Which of 13 crystals of space group P6/mmm has a Young's modulus of 139.66 GPa, to within 20.00 GPa? We calculate the Young's modulus with PBEsol in VASP, one candidate at a time.

From earlier calculations, the candidates have these values of formation energy:

| candidate | formation energy (eV/atom) |
|---|---|
| LiCu2 | 0.05 |
| LaH2F | -1.66 |
| HfB2 | -1.09 |
| CaZn5 | -0.23 |
| CaPt5 | -0.50 |
| SrPd5 | -0.34 |
| TiCu2 | -0.12 |
| WS3 | -0.06 |
| SrGa2Ir3 | -0.46 |
| Li2Ag | -0.15 |
| In2Ni3Ag | 0.03 |
| ZrB2 | -1.08 |
| TiB2 | -1.13 |

We choose with a rule drawn from earlier results for crystals of space group P6/mmm: a higher formation energy mostly means a lower Young's modulus. We start with SrGa2Ir3, whose Young's modulus comes out as 206.23 GPa. That is too high, so next we take a crystal with a higher formation energy: CaZn5, whose formation energy is -0.23 eV/atom. It gives 115.78 GPa. Fitting a straight line to the last two results gives a formation energy of about -0.29 eV/atom for the target. The best match left is SrPd5, with -0.34 eV/atom, and it gives 146.47 GPa. Since the result lies within the tolerance, this is the crystal sought and no further candidates need checking.